Finding the biaxial strain in the (010) plane that gives ZrHfTi2N4 (Pmmm) the wanted volume per atom

The goal is a volume per atom of 11.070 Å³ for ZrHfTi2N4 (Pmmm), within 0.020 Å³. We vary the biaxial strain in the (010) plane and calculate each setting with r2SCAN in the unnamed code. Only -0.8, 0, +0.8 and +1.6 % are available as settings for the runs.

We begin with +0.8 %, which gives 10.931 Å³. The current value is too low. Physics tells us that stretching a crystal usually gives it more volume. On that basis we pick +1.6 % next and get 11.063 Å³. That is within the tolerance, so no further runs are needed.